Which of 13 crystals that contain manganese has a maximum atomic spin moment of 0.535 μB, to within 0.070 μB? To answer this, candidates are calculated one after another with r2SCAN, using VASP.

Earlier calculations provide the volume per atom for every candidate, as set out in the following table.

| candidate | structure | volume per atom (Å³) |
|---|---|---|
| Mn4Co8PbSb3 | Pm-3m | 13.462 |
| MnAu2Sn | Heusler | 18.674 |
| MnAu | CsCl type | 16.536 |
| MnPt | CsCl type | 15.084 |
| Mn2AlB2 | Cmmm | 8.895 |
| Sr3Mn2O7 | I4/mmm | 12.124 |
| Cs2MnS2 | Ibam | 33.462 |
| Mn5SiB2 | I4/mcm | 10.141 |
| Li7Mn4IrO12 | C2 | 8.709 |
| ScMnS2 | P4/mmm | 17.565 |
| MnNiSb | half-Heusler | 17.043 |
| SrMnAgAs2 | I-4m2 | 22.236 |
| Sc2MnFeO6 | R-3 | 10.684 |

Earlier results for crystals that contain manganese show that those with a larger volume per atom mostly have a larger maximum atomic spin moment, and this guides the choice of candidates.

The search started from Cs2MnS2, for which the calculated maximum atomic spin moment is 4.355 μB.

The result lies above the target. Accordingly, Mn2AlB2 was selected, whose volume per atom of 8.895 Å³ is smaller. Its calculation yielded 0.533 μB.

This identifies the crystal sought, and no further candidates need to be examined.